# Target bulk modulus: a search through crystals of space group C2/c

The question is which of 11 crystals of space group C2/c has a bulk modulus of 130 GPa, within 3 GPa. The bulk modulus is calculated with SevenNet-0 in SevenNet, one candidate at a time.

The following table gives the volume per atom of the candidates. These values come from earlier calculations.

```
candidate  volume per atom (Å³)
LaNbSe4                   27.37
Ba2TeO5                   16.65
Hf4Ta2In5                 21.96
YScSi2O7                  12.66
Ca2TeO5                   13.27
YNbO4                     12.79
KMnS2                     24.99
ZnCdSi2O6                 11.83
YMn2O4                    13.45
CdSi2SnO6                 13.30
Sr2TeO5                   14.79
```

Among crystals of space group C2/c, a larger volume per atom mostly goes with a lower bulk modulus. Earlier results show this. The search uses it as a guide. Run 1: LaNbSe4. Result: 47 GPa. The last result is too low. A crystal with a smaller volume per atom is next. This is Sr2TeO5, with a volume per atom of 14.79 Å³. It gives 89 GPa. Since the value is too low, YScSi2O7 follows. Its volume per atom of 12.66 Å³ is smaller. The calculation gives 147 GPa. The last two results define a straight line. It reaches the target near a volume per atom of 13.28 Å³. Ca2TeO5 is the nearest candidate left, at 13.27 Å³. It gives 89 GPa. Too low. The next pick is YNbO4, whose volume per atom is smaller, at 12.79 Å³. It gives 130 GPa. This crystal is the one sought. The search ends after five runs.